Tuning the minimum direct gap of AsCl3 (R-3) by pressure

The question addressed here is what pressure gives AsCl3 (R-3) a minimum direct gap of 5.36 eV, allowing a deviation of 0.05 eV. It is answered by calculations with GLLB-SC in GPAW 26.7.0. The geometries were taken from an earlier relaxation performed with HSE06+D3. Results can be obtained at 0, 1.5, 3 and 6 GPa, but not at intermediate or further settings.

The first run, at 0 GPa, gives 6.13 eV. The value from the first run, taken at an end of the range, was too high. Since the search cannot go further in that direction, it proceeds to 3 GPa, where the value is 5.38 eV. As this lies within the tolerance around the target value, 5.36 eV, the search stops here after two runs.